Worked problem: a target minimum direct gap among crystals of space group R-3c

The task is to find, among 11 crystals of space group R-3c, one with a minimum direct gap of 8.31 eV within 0.40 eV. Each candidate is calculated in turn with GLLB-SC in GPAW 26.7.0. The crystal structures were relaxed beforehand with another method, PBE.

Already available for every candidate is its mean atomic mass:

```
candidate,mean atomic mass (u)
AlCl3,33.3
MgCO3,16.9
NbCuO3,40.9
Ga2O3,37.5
ScF3,25.5
Y2O3,45.2
InF3,43.0
In2S3,65.2
YAlO3,32.8
ZnCO3,25.1
AlF3,21.0
```

Since earlier results for crystals of space group R-3c mostly pair a higher mean atomic mass with a smaller minimum direct gap, this trend directs the search.

The search begins with AlF3, which gives 13.07 eV. That is too high, so a crystal with a higher mean atomic mass comes next: NbCuO3, with a mean atomic mass of 40.9 u. It gives 1.93 eV. Next comes YAlO3, whose mean atomic mass of 32.8 u is nearest to 29.5 u, where a straight line through the last two results reaches the target. It gives 8.55 eV. This is the crystal that was looked for, so the search ends here.